Searching crystals of 5 elements for a target effective electron mass

The question is which of 8 crystals of 5 elements reaches an effective electron mass of 0.30 mₑ, within 0.02 mₑ. I compute the candidates one by one with optB88-vdW in SIESTA. The crystal structures had been relaxed with PBEsol before these calculations. Earlier calculations provide the band gap for each candidate, as follows.

```
candidate             band gap (eV)
Ba4AlGa3Si4H4 (P3m1)            0.5
MgGa3InCdO8 (R3m)               2.0
K2BiPCO7 (P2_1/m)               3.9
YScGaInN4 (R3m)                 1.0
BaSrZrTiO6 (Pmmm)               2.3
BaSrHfTiO6 (P4/mmm)             2.4
MgAlIn3CdO8 (R3m)               1.7
Y2ScAl2GaN6 (C2)                1.1
```

I chose candidates with this in mind: among crystals of 5 elements, earlier results show that the effective electron mass is mostly larger where the band gap is larger.

Starting with BaSrZrTiO6, I obtain an effective electron mass of 0.59 mₑ.

The result is too high. I move to a smaller band gap and try Y2ScAl2GaN6 (1.1 eV), which gives 0.38 mₑ.

A straight line through the last two results puts the target at a band gap of about 0.6 eV. Of the remaining candidates, Ba4AlGa3Si4H4 comes nearest (0.5 eV), and it gives 0.29 mₑ.

With this result, the search is complete. This is the crystal I was after.